Calculations with SevenNet-l3i5 in SevenNet are used to find the pressure at which the lattice parameter c of Zr4Al3C6 (P6_3/mmc) equals 33.04 Å within 0.03 Å. The available settings are 0, 2.5, 5 and 10 GPa. No other setting can be run.

Starting at 0 GPa, the result is 33.21 Å.

It is known that pressure usually shortens the lattice parameters. Because the current value is too high, the next run used 5 GPa and obtained 32.89 Å.

The last two runs, joined by a straight line, point to about 2.7 GPa. At 2.5 GPa, the nearest available setting, the result is 33.04 Å.

Since the result is within the tolerance, the search ends.

The following table gathers these runs in the order in which they were made.

\begin{tabular}{lr}
\hline
pressure (GPa) & c (Å) \\
\hline
0 & 33.21 \\
5 & 32.89 \\
2.5 & 33.04 \\
\hline
\end{tabular}